Adjustment of strain along [110] under uniaxial stress to meet a minimum direct gap specification for ZrO2 (P4_2/nmc)

The task is to locate the strain along [110] under uniaxial stress at which ZrO2 (P4_2/nmc) reaches a minimum direct gap of 4.699 eV, with a tolerance of 0.004 eV. Calculations were done with SCAN in GPAW. Structures used here had been relaxed beforehand with PBEsol. Only the following settings can be checked: -2.25, -1.5, -0.75 and 0 %.

A first calculation at 0 % returns 4.784 eV. The first run used the setting at one end of the range, and its value came out too high. Only settings on one side remain, so -0.75 % is next. It gives 4.766 eV.

The last step went the right way but not far enough, so -1.5 %, further on, is next. It gives 4.738 eV. A straight line through the last two runs reaches the target at about -2.54 %. The nearest available setting is -2.25 %, which gives 4.702 eV. That is within tolerance of the target, so the search stops here.